We look for the strain along [010] under uniaxial stress at which the minimum direct gap of Si3SnO8 (C2/m) reaches 5.64 eV within 0.02 eV, and answer this with HSE06@PBE calculations in GPAW. The calculations start from crystal structures relaxed with PBEsol. Calculations are possible at -3, -2, -1 and 0 % and at no intermediate or further settings.

At 0 %, the first run yields 5.37 eV. A first result below the target at the outermost setting leaves only one direction open. The search therefore turns to -2 % and finds 5.60 eV. The last step goes the right way but not far enough, so we continue to -3 % and obtain 5.71 eV. The search ends without a match. Between -3 % and -2 % the results pass 5.64 eV, but neither is close enough. The best of them is -2 %, which gives 5.60 eV. Interpolating linearly between the two results gives roughly -2.4 % for the target.